Searching crystals that contain tellurium for a target density

Which of the 15 crystals that contain tellurium has a density of 8.55 g/cm³, within 0.20 g/cm³? To answer this, candidates were calculated one after another with LDA in VASP. Below, the candidates are listed together with their previously known mean atomic mass.

| candidate | mean atomic mass (u) |
|---|---|
| InTe (rock salt) | 121 |
| HgTe (P6_3/mmc) | 164 |
| NaScTe2 (P4/mmm) | 81 |
| Li3TeH (Pm-3m) | 30 |
| LaSbTe (P4/nmm) | 129 |
| La3Te4 (I-43d) | 132 |
| GaGeTe (R-3m) | 90 |
| YTe (WC type) | 108 |
| Li3TeCl (Pm-3m) | 37 |
| PbTe (NiAs type) | 167 |
| NaTeO3 (cubic perovskite) | 40 |
| MgTe (wurtzite) | 76 |
| BaTe (NiAs type) | 132 |
| InTe (I4/mcm) | 121 |
| Ge2Sb2Te5 (P-3m1) | 114 |

The selection relied on a trend seen in earlier results for crystals that contain tellurium, in which a higher mean atomic mass usually accompanies a higher density. The first candidate, InTe (I4/mcm), gave a density of 6.86 g/cm³. Since the value was too low, PbTe was calculated next, its mean atomic mass of 167 u being higher. The result was 8.45 g/cm³. This crystal thus satisfies the target of 8.55 g/cm³ and concludes the search.